Screening of crystals of space group Imm2 for band gap

Which of 11 crystals of space group Imm2 has a band gap of 1.17 eV, within 0.05 eV? The band gap is calculated for one candidate at a time with WC in SIESTA.

Earlier calculations give the following mean nearest-neighbour distances for the candidates.

| candidate | mean nearest-neighbour distance (Å) |
|---|---|
| Al3SbAsP | 2.480 |
| GeSb2Te2Se2 | 2.750 |
| MgZr3Si4 | 2.568 |
| Al3SbAs2 | 2.506 |
| Ga3SbAsP | 2.474 |
| In3SbAsP | 2.656 |
| Al5AsP4 | 2.385 |
| SiGe2SnO8 | 1.860 |
| HfTiW2Mo2 | 2.783 |
| Al3As2N | 2.109 |
| Al3As2P | 2.414 |

In earlier results for crystals of space group Imm2, those with a larger mean nearest-neighbour distance mostly showed a smaller band gap. Candidates are chosen with this in mind.

Starting with Al3SbAs2, the result is 1.06 eV. To raise the result, Ga3SbAsP, with a smaller mean nearest-neighbour distance of 2.474 Å, is calculated next: 0.20 eV. Contrary to the rule of thumb, Ga3SbAsP departs further from the target, showing that mean nearest-neighbour distance does not decide alone. To raise the result, Al3As2N, with a smaller mean nearest-neighbour distance of 2.109 Å, is calculated next: 0.00 eV. The result for Al3As2N moved away from the target, against the rule of thumb, so mean nearest-neighbour distance is not the only factor. Since the value is too low, SiGe2SnO8 follows, with its smaller mean nearest-neighbour distance of 1.860 Å. The result is 1.18 eV. This meets the target of 1.17 eV within the tolerance, so the crystal is the one looked for.